### Choosing the biaxial strain in its plane that gives LiBiBr4 (single layer) a target electron affinity

For LiBiBr4 (single layer), we look for the biaxial strain in its plane at which the electron affinity comes to 4.589 eV, allowing a deviation of 0.005 eV. Each run uses PBE in GPAW. Calculations are available only at the following settings: -0.5, 0, +0.5 and +1 %.

We begin at 0 % and obtain 4.563 eV.

Because the result is too low and one run gives no direction, we add a run at +1 %, which yields 4.621 eV.

Next, a straight line through the two latest points suggests about +0.45 %. The nearest available choice, +0.5 %, yields 4.592 eV.

Here the result meets the target within the tolerance, and the search is complete after three runs.